Using Quantum ESPRESSO 7.5 at the PBEsol level, I search for the biaxial strain in the (110) plane that brings the minimum direct gap of SnO2 (rutile) to 0.366 eV, with a tolerance of 0.030 eV. The settings available to me were 0, +1.2, +2.4 and +3.6 %, and I have no results in between.

I begin at 0 %, where I find 0.837 eV. My first result, obtained at one limit of the settings, exceeded the target. With only one direction left to explore, I ran +2.4 % next and obtained 0.377 eV. This matches the target of 0.366 eV within the tolerance, so I stopped the search after two runs.